Here we have 9 crystals that contain gold, and we want the one whose Fermi velocity is 11.10 ×10⁵ m/s, give or take 0.20 ×10⁵ m/s. The Fermi velocity of each candidate gets calculated with PBEsol+SOC in FLEUR, one after the other. One thing to keep in mind is that the structures were relaxed beforehand with a different method, PBEsol. Here is the mean atomic mass of each candidate, which is already known:

\begin{tabular}{lr}
\hline
candidate & mean atomic mass (u) \\
\hline
Al2Au (antifluorite) & 83.6 \\
Au3Pb (Cu3Au type) & 199.5 \\
AuPt (P4/mmm) & 196.0 \\
Ag2AuSn (P-3m1) & 132.9 \\
LiAu (CsCl type) & 102.0 \\
ZnAu3 (Cu3Au type) & 164.1 \\
LuYAuOs (F-43m) & 162.8 \\
CdAg2Au (P-3m1) & 131.3 \\
InAg2Au (P-3m1) & 131.9 \\
\hline
\end{tabular}

Going by earlier results for crystals that contain gold, those whose mean atomic mass is higher mostly have a Fermi velocity that is lower. That steers the next pick.

First up is LiAu, at 11.39 ×10⁵ m/s. That is too high, so a crystal with a higher mean atomic mass comes next: CdAg2Au, with a mean atomic mass of 131.3 u. It gives 11.21 ×10⁵ m/s. So this is the crystal we were looking for.